Which of 12 crystals of two elements has a band gap of 1.79 eV, within 0.20 eV? The band gap is calculated with revPBE in GPAW, one candidate at a time. The crystal structures were relaxed beforehand with PBE. Each candidate's mean atomic mass is already available. The table shows it:

```
candidate,structure,mean atomic mass (u)
Sc2O3,P-3m1,27.58
TaW,Amm2,182.39
SiO2,P6_322,20.03
Ga3Fe,P4_2/mnm,66.25
SiC,P3m1,20.05
GeC7,P-43m,19.59
LiAg,I4_1/amd,57.41
GaP,zinc blende,50.35
Ti2O3,R-3c,28.75
CdSe,zinc blende,95.69
AuSn4,Ccce,134.36
SiO2,rutile,20.03
```

We rely on a trend seen in crystals of two elements. There, the band gap is mostly smaller when the mean atomic mass is higher. The trend applies only to crystals of two elements.

For the first candidate, Ga3Fe, the band gap is 0.45 eV.

This is too low. The next candidate should have a lower mean atomic mass. Sc2O3, at 27.58 u, gives 3.47 eV.

The last two results, joined by a straight line, suggest a mean atomic mass of about 49.09 u. Next is GaP, whose mean atomic mass of 50.35 u comes nearest. It gives 1.70 eV.

Its result lies within the tolerance of the target value, 1.79 eV. This crystal is the one sought.